Our aim was to locate the strain along [0001] under uniaxial stress at which RbNiCl3 (P6_3/mmc) has a volume per atom of 25.1 Å³, allowing a deviation of 0.1 Å³, and we did this through a series of r2SCAN calculations in VASP 6.6.1. The calculations could only be carried out at -1, 0, +1 and +2 %, so the answer has to be read from these settings.

We began at −1 % and obtained 24.6 Å³. The value obtained so far was too low, and since stretching a crystal usually gives it more volume, the search moved to +1 %, which gave 24.9 Å³. Following a straight line through the previous two results, we expected to meet the target at about +2.3 %. The closest available setting, +2 %, gave 25.1 Å³. Since this is within the tolerance, the search was complete.